For ZrN (rock salt), we look for the share of Zr replaced by Nb that gives a lattice parameter a of 4.5672 Å within 0.0020 Å. The lattice parameter a is calculated with MACE-MPA-0, using MACE 0.3.16. Runs can be done at 0, 6.25, 12.5 and 25 %, and at no other setting.

We start at 12.5 %. The result is 4.5880 Å. The result is too high, and one point does not give a direction. A second run at 25 % gives 4.5685 Å. This result is within the tolerance, and the search ends after two runs.